### Tuning the mean nearest-neighbour distance of Na4IrRuO6 (C2) by pressure

Na4IrRuO6 (C2): which pressure gives a mean nearest-neighbour distance of 2.087 Å, to within 0.001 Å? Calculations with PBEsol in VASP 6.6.1 should answer this. The available settings are 0, 2, 4 and 6 GPa. No runs are possible between or beyond them.

Began at 6 GPa and got 2.080 Å. 2 GPa next, because the value is too low and pressure usually brings the atoms closer together. Result: 2.094 Å. Drawing a straight line through the last two points puts the target near 4.0 GPa. The closest setting on offer is 4 GPa. Result: 2.087 Å. That meets the target of 2.087 Å within tolerance. No further runs needed.